**Determination of the strain along [100] under uniaxial stress that yields a prescribed band gap in BaPO3 (P2_1/c)**

A sequence of runs with PBEsol in Quantum ESPRESSO is carried out to identify the strain along [100] under uniaxial stress at which the band gap of BaPO3 (P2_1/c) equals 5.194 eV within 0.004 eV. The settings considered here are restricted to -1.5, 0, +1.5 and +3 %.

The search is begun at 0 %, where 5.179 eV is found. Since the value is too low and the direction of change is not yet known, a second calculation is carried out at -1.5 %, yielding 5.196 eV. With this value, the target of 5.194 eV is met within the tolerance, so the search was ended after two runs.